At which share of S replaced by Se does the band gap of TaCu3S4 (P-43m) reach 1.57 eV, within 0.01 eV? We answer this with calculations using PBEsol in GPAW 26.7.0. The runs are limited to 0, 25, 50, 75 and 100 %.

The first run is at 0 %. It gives 1.87 eV. The first run sits at one end of the available settings. Its value is too high. Settings on one side remain to be tried. Next comes 50 %, with a result of 1.64 eV. By a straight line through the last two points, the target lies at about 65 %. We run at 75 %, the nearest setting. This gives 1.57 eV. The value lies within the tolerance. We stop after three runs.